At which pressure does the lattice parameter a of ScTa2AlO8 (P2) come to 4.6305 Å, within 0.0040 Å? I tried to answer this with PET-OMat-S calculations in UPET. The settings available to me were limited to 0, 4, 8 and 12 GPa.

I began with 0 GPa, which gives 4.6852 Å.

So far the value was too high. It is well established that pressure usually shortens the lattice parameters, so the next setting to try was 8 GPa, and it gave 4.6303 Å.

That result lies within the tolerance, so two runs were all it took.